## Finding a crystal with a given minimum optical phonon frequency among crystals with the wurtzite structure

The aim is to find a crystal among 9 crystals with the wurtzite structure whose minimum optical phonon frequency is 24.6 cm⁻¹, accurate to 3.0 cm⁻¹. Candidates are run one at a time with PBE+D3(BJ) in GPAW 26.7.0.

We already have the mean nearest-neighbour distances of all the candidates from earlier work:

```
candidate  mean nearest-neighbour distance (Å)
HgSe                                     2.677
InAs                                     2.641
CdSe                                     2.641
HgS                                      2.566
AlN                                      1.893
InSb                                     2.824
HgTe                                     2.832
ZnO                                      1.985
MgTe                                     2.774
```

Previous results for crystals with the wurtzite structure point to a trend: a larger mean nearest-neighbour distance mostly comes with a lower minimum optical phonon frequency. The search follows this trend.

The first candidate is MgTe, and its minimum optical phonon frequency comes out as 35.0 cm⁻¹. The result is too high. Choosing a larger mean nearest-neighbour distance, we take InSb, whose mean nearest-neighbour distance is 2.824 Å, and get 26.3 cm⁻¹. That makes this the crystal we were after, and the search is complete.